The aim is to find the biaxial strain in the (001) plane at which CdHgBr4 (P-4m2) attains a maximum zone-centre phonon frequency without LO shift of 181 cm⁻¹, to within 1 cm⁻¹. Calculations with PBE+D3(BJ) in VASP provide the answer. Runs are available at -1, 0, +1 and +2 % and at no other settings.

The first run, at 0 %, gives 189 cm⁻¹. We need a second point to find the direction, as the result is too high. At +1 %, the calculation yields 185 cm⁻¹.

The linear estimate from the last two runs points to about +2.0 %. We run the nearest available setting, +2 %, and obtain 181 cm⁻¹. With this result inside the tolerance, the search concludes.

For reference, the table below gives the full sequence of runs described so far.

| strain (%) | max. phonon at Γ, no LO shift (cm⁻¹) |
|---|---|
| 0 | 189 |
| 1 | 185 |
| 2 | 181 |